The volume per atom of In3Ag5Sb4 (Pmm2) depends on the biaxial strain in the (001) plane. The setting at which it reaches 22.54 Å³, within 0.02 Å³, is located here by calculations with PBEsol in VASP 6.6.1. Calculations can be performed only at the following settings: -1.6, -0.8, 0, +0.8 and +1.6 %.

At 0 %, the starting point, the result is 22.73 Å³.

The value obtained so far is too high. Since stretching a crystal usually gives it more volume, the next run is made at −1.6 %, which gives 22.53 Å³.

The run at −1.6 %, giving 22.53 Å³, satisfies the target of 22.54 Å³. In all, two runs were made.